Calculations with PBE in Quantum ESPRESSO determine the biaxial strain in the (0001) plane that brings the volume per atom of K2TaNbO6 (R3m) to 13.339 Å³ within 0.060 Å³. Of all settings, only 0, +1.5, +3 and +4.5 % can be used for runs.

The first run, at +3 %, gives 13.842 Å³. It is known that stretching a crystal usually gives it more volume. With the value too high, this favours +1.5 %, which gives 13.511 Å³. Still short of the target after a step the right way. At 0 %, further on, the result is 13.208 Å³. The available settings cannot reach 13.339 Å³ within tolerance. It falls between the results for the neighbours 0 % and +1.5 %, of which 0 % is nearer at 13.208 Å³. Linear interpolation suggests a setting of about +0.6 %.